A target formation energy among crystals of four elements

The aim is to find, among 12 crystals of four elements, one with a formation energy of -2.2782 eV/atom, within 0.1000 eV/atom. Candidates are calculated one by one with PBE in VASP. Known mean atomic mass of the candidates:

| candidate | mean atomic mass (u) |
|---|---|
| KScHf2O6 (Pmm2) | 53.70 |
| Ba2ZrSnO6 (P4/mmm) | 58.06 |
| TiPd2PtGe2 (P2/m) | 100.17 |
| Cs2CdHgF6 (Fm-3m) | 69.28 |
| DyAl2Fe8Cu (I4_1/amd) | 60.56 |
| V3Ru2MoB (Fd-3m) | 65.96 |
| KLuZr2O6 (Pmm2) | 49.25 |
| LiV2AgO4 (P2/m) | 35.09 |
| YSc4GaN6 (P2/c) | 35.21 |
| Ta2V2Ni2C (I-4m2) | 84.74 |
| Zn2Al3InO8 (Cm) | 32.47 |
| ErZr2V3Si6 (Immm) | 55.92 |

Among crystals of four elements, a higher mean atomic mass has mostly gone with a higher formation energy in earlier results. The choice follows this trend.

First: TiPd2PtGe2. Result: -0.4384 eV/atom. The last result is too high. A lower mean atomic mass points to Cs2CdHgF6 (69.28 u), which gives -2.2176 eV/atom. This is the crystal that was looked for, so the search ends.